The biaxial strain in its plane is varied until the minimum direct gap of GeSn2Se6 (single layer) lies within 0.004 eV of 0.372 eV. The minimum direct gap is obtained with PBEsol in GPAW. Only the settings -1, -0.5, 0, +0.5 and +1 % are available for calculation.

Starting at 0 %, the result is 0.332 eV.

Too low a value results. A second run at -0.5 % is made to find the direction and gives 0.309 eV.

Drawing a straight line through the last two runs gives about +0.87 %. At +1 %, the nearest available setting, the result is 0.374 eV.

The deviation from 0.372 eV is within the tolerance. In total, the search took three runs.